The biaxial strain in the (0001) plane is varied until the elastic constant C12 of Al4C3 (R-3m) equals 116.9 GPa to within 1.0 GPa. Each run is a calculation with PBEsol in Quantum ESPRESSO 7.5. The set of admissible settings is restricted to -0.5, 0, +0.5 and +1 %.

The search begins at -0.5 %, where the result is 128.1 GPa.
With the first run placed at the limit of the range and its value above the target, the choice of direction is fixed. The workflow proceeds to +0.5 %, for which the result is 112.9 GPa.
The target is enclosed by the runs at -0.5 % and +0.5 %. A calculation at 0 %, which lies between them, gives 120.3 GPa.
The workflow reports no setting within the tolerance. The target of 116.9 GPa falls between the results for the adjacent settings 0 % and +0.5 %. The smaller deviation occurs at 0 %, which gives 120.3 GPa, and a straight-line interpolation between the two results reaches the target at about +0.23 %.